We want to know at which pressure the maximum atomic spin moment of Sr2ZrRuO6 (P4/mmm) comes to 1.444 μB, allowing a deviation of 0.001 μB. Calculations with rSCAN in VASP give the answer. The structures used here come from an earlier relaxation with r2SCAN, not with the method of the present calculations. The set of allowed settings is limited to 0, 4, 8 and 16 GPa.

At 0 GPa, the first run gives a value of 1.563 μB. The first run used a setting at one end of the range, and its value came out too high. Only settings on one side remain, so the next run uses 4 GPa. It gives 1.485 μB. That step was in the right direction, but short of the target. A run further on, at 8 GPa, gives 1.448 μB. Since the last step fell short of the target, we go on to 16 GPa. The result is 1.441 μB. No available setting meets the tolerance. The neighbouring settings 8 GPa and 16 GPa give results on either side of 1.444 μB, and of these 16 GPa comes closest with 1.441 μB. Interpolating linearly between them, the target would be reached at about 12.6 GPa.